In this exercise we look for the biaxial strain in the (0001) plane at which GaBP2 (R3m) has a band gap of 0.24 eV, within 0.02 eV. The calculations are done with PBE in VASP. Only the settings -1.6, -0.8, 0, +0.8 and +1.6 % are open to calculation, so the search proceeds over this list alone.

Our first run is made at 0 %, and it gives 0.49 eV. This is too high, and a single run does not tell us which way to go, so we make a second run at -0.8 %. It gives 0.37 eV.

A linear estimate from the last two points puts the target at roughly -1.67 %, so the next run is at -1.6 %, the nearest setting we can use. It yields 0.24 eV. The result lies within the tolerance, and the search for 0.24 eV is complete after three runs.